Here the task is to pick, out of 12 crystals of four elements, one whose longitudinal speed of sound is 2.844 km/s, within 0.200 km/s. Each candidate is run separately with PET-OMat-S in UPET 0.3.1. The table lists the known mean atomic mass for each candidate.

```
candidate     structure  mean atomic mass (u)
ZnCdC2S6            R-3                  39.4
SnPb5Se3S3           Cm                 124.0
MgSc2V2Cd          Cmmm                  54.8
Si3Ge2SnN8           Pm                  32.9
Al2In3Sb3As2       Imm2                  91.4
TaVFe2O8           Amm2                  39.3
NiAgAsBr            R3m                  80.3
ZrTaNb4N6          C2/m                  60.7
SiGe2Sn3C2         Cmm2                  69.2
CdAg2SiTe4         Ama2                 108.3
Na3SbSe2S2         Fmm2                  51.6
Li2AlGaO4        Pmn2_1                  21.8
```

Going by earlier results for crystals of four elements, those with a higher mean atomic mass mostly have a lower longitudinal speed of sound. This guides which one to try.

I began with ZnCdC2S6 and got a longitudinal speed of sound of 4.579 km/s. That is too high, so a crystal with a higher mean atomic mass comes next: SiGe2Sn3C2, whose mean atomic mass is 69.2 u. It gives 4.088 km/s. Since the result is above the target, I picked Al2In3Sb3As2, with a higher mean atomic mass of 91.4 u, and got 4.004 km/s. To bring the value down, CdAg2SiTe4 is next, as its mean atomic mass is higher (108.3 u). The result is 2.830 km/s. This crystal matches 2.844 km/s within tolerance, which ends the search.